Solving for the strain along [001] under uniaxial stress at which Cd2WMoO8 (P2) reaches a target transverse strain

Task: find the strain along [001] under uniaxial stress that brings the transverse strain of Cd2WMoO8 (P2) to -0.904 %. The result may deviate by 0.090 %. We compute with PBEsol in Quantum ESPRESSO. The available settings are -2.4, -1.2, +1.2 and +2.4 %. No others can be used.

A run at +1.2 % comes first. It returns -0.438 %. The value so far is too high. We know that a crystal that is stretched in one direction usually shrinks across it. The next setting is therefore +2.4 %. It gives -0.865 %. This is close enough. The search is complete after two runs.